For Nb2N (P-31m), the density is to be brought to 7.867 g/cm³, within 0.020 g/cm³, by choosing the share of N replaced by C. Calculations with optB88-vdW in SIESTA 5.4.2 at different settings settle the question. Here the available settings are 0, 33.3, 66.7 and 100 %, and results exist for no others.

The search opens with a run at 100 %, which gives 7.727 g/cm³. We started at one end of the available settings, and the value there is too low. Only the settings on the opposite side can help, so the next run uses 66.7 % and yields 7.854 g/cm³. This is within the tolerance, so the search ends here after two runs.